## In search of the right biaxial strain in the (10-10) plane: the band gap of AlN (wurtzite)

The aim here is to find the biaxial strain in the (10-10) plane at which AlN (wurtzite) attains a band gap of 4.335 eV, to within 0.010 eV. The answer comes from calculations with PBEsol, run in FLEUR. All structures entered the calculations already relaxed, the relaxation having been done with r2SCAN. Within this study, a crystal can be computed at -3.6, -2.4, -1.2 and 0 % only.

Starting at −3.6 % gives a value of 4.389 eV.

With the extreme setting of the first run giving too high a result, every remaining candidate lay on a single side of it. Of these, −1.2 % was tried next, and the calculation returned 4.267 eV.

On a linear estimate from the last two runs, the target lies near −2.5 %. The nearest setting on offer is −2.4 %, with a result of 4.338 eV.

With this result inside the tolerance, the search is complete after three runs.